In4Te2SeS (Cm): share of In replaced by Ga required for a target effective electron mass

We seek the share of In replaced by Ga at which the effective electron mass of In4Te2SeS (Cm) reaches 0.226 mₑ within 0.004 mₑ, using calculations with r2SCAN+D3(BJ) in VASP. The accessible settings are limited to 25, 50, 75 and 100 %.

A first run at 50 % gives 0.137 mₑ.

The value is too low. Since a single run gives no direction, a second run follows at 100 %, giving 0.224 mₑ.

This is within tolerance of the target, and the search ends.